**Matching a desired effective hole mass among crystals of three elements**

Among 12 crystals of three elements, the search looks for one whose effective hole mass comes to 0.371 mₑ, give or take 0.040 mₑ, calculating candidates one by one with PBEsol in Quantum ESPRESSO 7.5. For every candidate, the minimum direct gap is known from previous calculations, as the following table shows.

<table>
<tr><th>candidate</th><th>structure</th><th>minimum direct gap (eV)</th></tr>
<tr><td>ZnPb3Se4</td><td>P3m1</td><td>1.22</td></tr>
<tr><td>Na3AgS2</td><td>Ibam</td><td>2.53</td></tr>
<tr><td>SrLiP</td><td>P-62m</td><td>1.21</td></tr>
<tr><td>Ta2ZnO6</td><td>P4_2/mnm</td><td>2.86</td></tr>
<tr><td>ZrIrSb</td><td>half-Heusler</td><td>1.80</td></tr>
<tr><td>HfSnO3</td><td>R3m</td><td>2.66</td></tr>
<tr><td>MgPbSe2</td><td>R-3m</td><td>0.82</td></tr>
<tr><td>LiCu3O2</td><td>R-3m</td><td>1.29</td></tr>
<tr><td>ScPdAs</td><td>half-Heusler</td><td>0.66</td></tr>
<tr><td>Pb2OF2</td><td>Cmmm</td><td>1.52</td></tr>
<tr><td>In5BP6</td><td>Cm</td><td>0.57</td></tr>
<tr><td>Ag3AsO3</td><td>R3c</td><td>2.15</td></tr>
</table>

Past results for crystals of three elements suggest that a larger minimum direct gap mostly comes with a larger effective hole mass. The search leans on that tendency when picking candidates.

For Ag3AsO3, the first crystal tried, the result is 1.180 mₑ. Since the value is above the target, the search moves to a crystal with a smaller minimum direct gap, namely MgPbSe2 (0.82 eV), which gives 0.248 mₑ. Joining the last two results with a straight line points to a minimum direct gap of about 1.00 eV. Among those still untried, SrLiP (1.21 eV) is nearest, and its result is 0.288 mₑ. On a linear estimate from the last two results, the target lies at a minimum direct gap near 2.02 eV. ZrIrSb, with 1.80 eV, is the closest of the remaining crystals and gives 0.361 mₑ. That is within the tolerance, so this crystal is the one the search was looking for, found after four runs.